**Identification of a crystal with a given band gap among crystals that contain phosphorus**

One of 12 crystals that contain phosphorus is to be identified whose band gap comes to 1.194 eV, within 0.060 eV. The candidates are calculated in turn with PBEsol in VASP 6.6.1.

The candidates are listed below with their mean atomic mass, which is known beforehand.

| candidate | mean atomic mass (u) |
|---|---|
| TaNbP2 (P-6m2) | 83.95 |
| AlGa7As5P3 (Pm) | 61.41 |
| Ti4NiP (P4/mcc) | 46.86 |
| SrCa2P2 (P-3m1) | 45.94 |
| NaLiAsPN4 (I-4) | 23.98 |
| Ga5InAs2P4 (Cm) | 61.43 |
| TlCuSn2P4 (I-4) | 78.66 |
| MoP2 (P6/mmm) | 52.63 |
| Al5Ga3In4As6P6 (P1) | 59.95 |
| BaSrHgP2 (P3m1) | 97.50 |
| RbMg4As2P (P4/mmm) | 45.44 |
| AlGa4As3P2 (I-4m2) | 59.26 |

In earlier results for crystals that contain phosphorus, the mean atomic mass and the band gap mostly move in opposite directions, a higher mean atomic mass corresponding to a smaller band gap. This trend directs the search.

Starting with Ti4NiP, one obtains 0.000 eV.

Being below the target, the result points to a crystal with a lower mean atomic mass. For NaLiAsPN4, with 23.98 u, the calculation gives 3.900 eV.

A straight line through the two latest results reaches the target at a mean atomic mass near 39.86 u. With 45.44 u, RbMg4As2P is the nearest remaining candidate and gives 1.157 eV.

This crystal is therefore the one sought, and the search ends.